### Effect of biaxial strain in the (0001) plane on the mean nearest-neighbour distance of AlBN2 (P3m1)

Sought here is the biaxial strain in the (0001) plane at which AlBN2 (P3m1) attains a mean nearest-neighbour distance of 1.6369 Å, within 0.0007 Å, as calculated with PBEsol in Quantum ESPRESSO. Runs are restricted to -2.4, -1.6, -0.8 and 0 %, and no intermediate settings can be computed.

Starting at 0 %, the calculation yields 1.6414 Å.

Because stretching a crystal usually moves its atoms apart, a value that is too high calls for a move toward -0.8 %. The run there gives 1.6369 Å. The target of 1.6369 Å is met within the tolerance, and no further runs are needed.